Screening crystals of space group P-31m that contain oxygen for a given lattice parameter a

Target: a lattice parameter a of 4.953 Å, within 0.030 Å. Candidates: 10 crystals of space group P-31m that contain oxygen. Each is calculated in turn with MACE-MPA-0 in MACE. Candidates and their known mean atomic mass:

| candidate | mean atomic mass (u) |
|---|---|
| LiInPb2O6 | 63 |
| AlIn5Ag6O12 | 60 |
| CaRu2O6 | 38 |
| LiAlPb2O6 | 54 |
| Ti6NO2 | 37 |
| LiGaPb2O6 | 59 |
| PbAs2O6 | 50 |
| SrBi2O6 | 67 |
| BaRu2O6 | 48 |
| SrAs2O6 | 37 |

Among crystals of space group P-31m that contain oxygen, those with a higher mean atomic mass mostly have a larger lattice parameter a. The search uses this.

Starting with LiGaPb2O6 gives a lattice parameter a of 5.452 Å. Too high. Next is a crystal with a lower mean atomic mass, SrAs2O6 at 37 u. Result: 4.952 Å. This is the one that was looked for, with the target of 4.953 Å met.